### Finding the pressure for a target density in SnSbCl (P3m1)

The goal is the pressure at which SnSbCl (P3m1) has a density of 5.55 g/cm³, to within 0.04 g/cm³. Runs use r2SCAN+D3(BJ) in VASP 6.6.1. The calculations can be run at 0, 2, 4 and 6 GPa and at no other settings.

We start at 2 GPa and obtain 5.32 g/cm³. Pressure raises the density. With the value so far too low, the search continues at 6 GPa, which yields 5.78 g/cm³. A straight line through the two latest runs hits the target near 4.0 GPa, so the next run is at 4 GPa. It gives 5.57 g/cm³. That is close enough to the target of 5.55 g/cm³, and no further runs are needed.